Setting the biaxial strain in its plane to get the target film height for SnS2 (single layer)

My goal was a film height of 2.917 Å for SnS2 (single layer), within 0.006 Å, by adjusting the biaxial strain in its plane. I did the calculations in VASP at the PBEsol level. Any run I do has to be at one of -2.4, -1.2, 0, +1.2 and +2.4 %, as no other settings are possible.

The first calculation was at 0 %. It came out at 2.950 Å. Since the value was too high and one run says nothing about the direction, I checked -1.2 % too and found 2.981 Å. Following a straight line through the last two results, I expected the target near +1.3 %. So I tried +1.2 %, the nearest setting, and got 2.918 Å. This is close enough to 2.917 Å, and the search ended with that run.

For reference, this table lists every run from above in the order it was made.

```
strain (%)  height (Å)
0                2.950
-1.2             2.981
1.2              2.918
```